The question is which of 10 films with (100) faces reaches an ionisation energy of 8.3 eV, give or take 0.1 eV. Each candidate gets its own HSEsol calculation in VASP 6.6.1. The geometries come from an earlier relaxation with PBE.

From earlier calculations we already know the band gap for every candidate. The table lists them.

```
candidate       crystal structure    film  band gap (eV)
GaInSbAs(100)                Pmm2  10.9 Å          1.017
SnPb4SeS4(100)               I4mm   4.3 Å          2.220
SiGeO4(100)                  Cmmm  15.3 Å          4.333
HfNF(100)                  Pmn2_1   6.6 Å          3.231
Al2O3(100)                   C2/m  17.4 Å          5.950
In2TeS(100)                Pmn2_1   6.4 Å          0.889
InTe(100)                  I4/mcm   4.3 Å          1.119
GaIn2N3(100)                I-4m2   6.9 Å          1.417
RbCuTe(100)                P4/nmm  11.8 Å          1.426
HfO2(100)                P4_2/nmc   9.0 Å          4.511
```

In films with (100) faces, the trend from earlier results is that the ionisation energy is mostly higher where the band gap is larger. We'll let that guide the choice.

We begin with GaInSbAs(100) and get an ionisation energy of 5.0 eV. This is too low. A crystal with a larger band gap is next. This is HfO2(100), with a band gap of 4.511 eV. It gives 6.1 eV. Since the result is below the target, we pick Al2O3(100) with its larger band gap of 5.950 eV. That gives 8.2 eV. This crystal fits, and the search ends after three runs.